Which of 13 crystals that contain oxygen had a basal-plane Drude plasma energy of 4.67 eV, within 0.20 eV? To find out, we calculated the basal-plane Drude plasma energy of one candidate at a time, using PBEsol in VASP 6.6.1. We began by looking up the Fermi velocity of each candidate, which earlier calculations had already provided. These values are collected here.

| candidate | structure | mean Fermi velocity (×10⁵ m/s) |
|---|---|---|
| AlWCO | P3m1 | 3.3 |
| SrLiO2 | P4/mmm | 2.4 |
| Ge2O | CdI2 type | 9.7 |
| RbO2 | I4/mmm | 1.1 |
| Sc2AsO | R-3m | 4.3 |
| CaCuO2 | P4/mmm | 6.7 |
| HfTiCO | P4/mmm | 6.3 |
| Ag2O | CdI2 type | 3.8 |
| SrAgO2 | P4/mmm | 8.2 |
| ZrHfCO | P3m1 | 4.3 |
| NbVCO | P3m1 | 3.0 |
| CaPtO2 | R-3m | 1.8 |
| LiTiO2 | P-3m1 | 4.5 |

We used a trend seen in earlier results for crystals that contain oxygen: those with a higher Fermi velocity mostly had a higher basal-plane Drude plasma energy. This guided which candidate we picked.

1. Our first calculation was for HfTiCO, which gave 6.93 eV.
2. The last value was too high, so we looked for a lower Fermi velocity. With 3.3 ×10⁵ m/s, AlWCO fit, and it gave 3.82 eV.
3. Since the value was too low, the next candidate needed a higher Fermi velocity. We took LiTiO2 (4.5 ×10⁵ m/s), which gave 5.43 eV.
4. The last two results defined a straight line, which met the target at a Fermi velocity of about 3.9 ×10⁵ m/s. We chose Ag2O (3.8 ×10⁵ m/s) as the closest match and obtained 4.79 eV.

The value lay within the tolerance, so this crystal was the one, and the search was complete after four runs.